Screening crystals that contain lithium by mean nearest-neighbour distance

The search covers 12 crystals that contain lithium. The goal is a mean nearest-neighbour distance of 2.0105 Å within 0.0400 Å, calculated for each candidate in turn with PET-OMat-S in UPET 0.3.1.

You start from the known mean atomic masses of the candidates, listed below.

| candidate | structure | mean atomic mass (u) |
|---|---|---|
| Li2Mg3Au | P-3m1 | 47.3 |
| LiCrSeS | R3m | 42.5 |
| K2LiFeH6 | P4/mmm | 14.7 |
| LiBeAgS2 | I-4m2 | 37.6 |
| Li7BiO6 | R3 | 25.3 |
| LiMnC2O6 | R32 | 18.2 |
| Li2MnFeO4 | I-4m2 | 23.6 |
| CsKLiLaCl6 | F-43m | 53.1 |
| NaLiSb2F12 | R-3m | 31.3 |
| LiFe3Co3Si3Ge | R3m | 46.2 |
| LiNb2O4 | spinel | 36.7 |
| Na4Li8HgPb3 | Pm-3m | 60.6 |

Among crystals that contain lithium, those with a higher mean atomic mass mostly have a larger mean nearest-neighbour distance in earlier results, and this guides our choice. The search begins with LiBeAgS2. The calculation yields a mean nearest-neighbour distance of 2.3974 Å. To bring the value down, you take Li7BiO6, with a lower mean atomic mass (25.3 u), and obtain 1.9495 Å. The value is too low. Next is NaLiSb2F12, whose mean atomic mass of 31.3 u is higher, and the result is 1.9506 Å. The result lies below the target. You move to a higher mean atomic mass and pick LiNb2O4 (36.7 u), which yields 1.9838 Å. The value is close enough to 2.0105 Å, so this crystal is the answer.